In this example, the question is at which biaxial strain in the (001) plane the density of Al2CuAgTe4 (P1) reaches 5.15 g/cm³, within 0.01 g/cm³. To answer it, we run calculations with r2SCAN in VASP 6.6.1. In this tutorial, the only settings we can run are 0, +1, +2 and +3 %.

At 0 %, the first run comes out at 5.24 g/cm³. So far the value is too high. Since stretching a crystal usually lowers its density, the next setting should lie on the side this points to, so we try +2 %. It gives 5.11 g/cm³. From the last two runs, a linear estimate puts the target at roughly +1.4 %. We take +1 %, the nearest available setting, and obtain 5.17 g/cm³. No setting gives a result within the tolerance. The two neighbours +1 % and +2 % have results on either side of the target of 5.15 g/cm³, and +1 % is the closer of them with 5.17 g/cm³. A straight line between the two results would meet the target at about +1.3 %.

Here is a summary of all the runs, arranged in the order in which they were performed.

```
strain (%),density (g/cm³)
0,5.24
2,5.11
1,5.17
```